The volume per atom of Ni3Sn2 (Pnma) should come to 14.50 Å³ (tolerance 0.03 Å³). The biaxial strain in the (001) plane is varied, and each setting is calculated with PBEsol in the unnamed plane-wave code. Calculations are limited to -2, -1, 0, +1 and +2 %.

Beginning with 0 %, the value comes out at 14.66 Å³.

Stretching a crystal usually gives it more volume. With the value too high, that points to -1 % as the next setting. Result: 14.49 Å³.

Close enough to 14.50 Å³. Stopped after two runs.